## Searching crystals that contain germanium for a target elastic constant C13

Using PBE in VASP, I calculate the elastic constant C13 of 10 crystals that contain germanium one at a time until one gives 128.59 GPa within 4.00 GPa.

The formation energy of each candidate is known from earlier calculations and is listed below.

```
candidate  structure  formation energy (eV/atom)
YbNi2SiGe       I4mm                      −0.667
WMoSi2Ge2       P4mm                      −0.195
SiGe2Sn        P-4m2                       0.075
SiGeO4       P-42_1m                      −2.094
Ge2SeS        P4/mmm                      −0.191
Li2WGeO6         R-3                      −2.010
Si2Ge3Sn       I-4m2                       0.074
HfGeO4         I-4m2                      −2.509
Si3Ge3N8          R3                      −0.474
GeO2          P3_121                      −1.615
```

In earlier results for crystals that contain germanium, the elastic constant C13 mostly falls as the formation energy rises, so a higher formation energy points to a lower elastic constant C13. I picked candidates on that basis.

Starting with Li2WGeO6, I obtain an elastic constant C13 of 107.11 GPa. To bring the value up, I pick HfGeO4, with a lower formation energy (−2.509 eV/atom), and get 129.11 GPa. This crystal meets the target of 128.59 GPa, which ends the search.